Among 12 crystals of the CsCl type, we seek one whose maximum zone-centre phonon frequency without LO shift is 225 cm⁻¹, to within 6 cm⁻¹. Runs in LAMMPS 22 Jul 2025 with EAM give the maximum zone-centre phonon frequency without LO shift candidate by candidate.

The table lists the volume per atom of every candidate, taken from earlier calculations.

```
candidate  volume per atom (Å³)
AuMo                     16.634
CoPt                     12.428
AlCo                     10.938
TiPt                     16.666
MgAg                     19.669
CoAg                     14.200
ZrTi                     20.151
AlNi                     11.357
CoMo                     13.702
CuW                      14.025
TaMo                     16.724
CoNi                     11.062
```

In crystals of the CsCl type, a larger volume per atom usually comes with a lower maximum zone-centre phonon frequency without LO shift, according to earlier results. The search relies on this.

The first calculation treats TiPt and yields 204 cm⁻¹.

The result stays under the target. The next candidate, AuMo, has a smaller volume per atom (16.634 Å³) and gives 153 cm⁻¹.

Contrary to the guide, the result for AuMo drifts from the target. The volume per atom is only part of the picture. Since the value is too low, we choose CoPt, whose volume per atom is smaller at 12.428 Å³. Its result is 225 cm⁻¹.

That is within the tolerance, so this crystal is the one sought. The search stops here.